The mean nearest-neighbour distance of GaAlN2 (P3m1) as a function of biaxial strain in the (0001) plane

A series of PBEsol calculations in Quantum ESPRESSO 7.5 was undertaken to establish the biaxial strain in the (0001) plane at which the mean nearest-neighbour distance of GaAlN2 (P3m1) lies within 0.0020 Å of 1.9199 Å. The available settings are limited to -2.4, -1.2, 0, +1.2 and +2.4 %, and calculations at intermediate values are not possible.

The initial run was made at +2.4 % and produced 1.9277 Å.

It is established that stretching a crystal usually moves its atoms apart. Given that the value so far is too high, the next setting to examine is +1.2 %, and its result is 1.9187 Å. This lies within the tolerance of the target, and the search is concluded after two runs.